Our task concerns LiInO2 (I4_1/amd). We look for the pressure at which its volume per atom is 10.0 Å³, within 0.1 Å³. The calculations use PET-MAD-S 1.6 and run in UPET. Keep in mind that only a few settings are available. They are 0, 5, 10 and 20 GPa.

First we try 0 GPa. We obtain 10.9 Å³. The current value is too high. Here the physics helps, since pressure lowers the volume per atom. The next setting is therefore 5 GPa. It gives 10.4 Å³. Draw a straight line through the last two runs. It reaches the target at about 9.0 GPa. The nearest available setting is 10 GPa, which gives 10.0 Å³. The result is close enough to the target of 10.0 Å³. We can stop the search now.